Aim: find the strain along [001] under uniaxial stress at which Mg2SiSnN4 (I-4) has a volume per atom of 12.180 Å³, within 0.005 Å³. Calculations with PBEsol in VASP 6.6.1. The calculations can be done at -2, -1, 0, +1 and +2 % and at no other settings.

First run at 0 %: 12.203 Å³.

The value is too high. Stretching a crystal usually gives it more volume, so the search moves to −1 %, which gives 12.178 Å³.

The target was 12.180 Å³, and this result is within tolerance. Done.

By interpolation between the runs, the exact value 12.180 Å³ corresponds to about −0.92 %.